Looking through crystals that contain beryllium for a set value of formation energy

The question: which of 10 crystals that contain beryllium has a formation energy of -0.650 eV/atom, within 0.030 eV/atom? We calculate the formation energy with PBEsol in VASP 6.6.1, one candidate at a time. Here is the mean nearest-neighbour distance for each candidate, taken from earlier calculations.

```
candidate       structure  mean nearest-neighbour distance (Å)
MgBe2N2             P-3m1                                1.851
Be3CdTe2Se2            Pm                                2.325
BeTe            NiAs type                                2.658
BeTe             wurtzite                                2.427
MgBe3HgS5             R3m                                2.161
MgBe2H6              C222                                1.464
Zn4Be2Te2Se3S          Cm                                2.344
ZnBe3Cd2Te3Se3       P31m                                2.365
BePbS2               P3m1                                2.290
Be3HgSe2S2            R3m                                2.186
```

We can use a trend from earlier results. For crystals that contain beryllium, the formation energy is mostly higher where the mean nearest-neighbour distance is larger.

1. Our first calculation, for BeTe (wurtzite), gives -0.343 eV/atom.
2. Too high, so we move to a smaller mean nearest-neighbour distance and try MgBe3HgS5 (2.161 Å), which gives -0.850 eV/atom.
3. A linear estimate from the last two results points to a mean nearest-neighbour distance of roughly 2.266 Å. The closest remaining candidate is BePbS2, at 2.290 Å, which gives -0.553 eV/atom.
4. Going by a straight line through the last two points, a mean nearest-neighbour distance of about 2.248 Å should hit the target. The nearest candidate left is Be3HgSe2S2 (2.186 Å), giving -0.649 eV/atom.

This is the crystal we were looking for, found after four runs.